The volume per atom of Ti3Co3Si2Ge (P-62m) depends on the share of Co replaced by Pt, and the task is to find the setting at which it equals 14.020 Å³ within 0.100 Å³. All calculations use PBE in CP2K. Runs can be carried out only at 0, 33.3, 66.7 and 100 %, so the answer has to be found among these settings.

Starting at 100 %, the calculation returns 15.465 Å³. The search began at one of the two extreme settings, and the value obtained there was too high. This leaves only the settings on a single side as options, and 33.3 % was run next. It gave 13.985 Å³. This result lies close enough to the target, so no further runs are needed.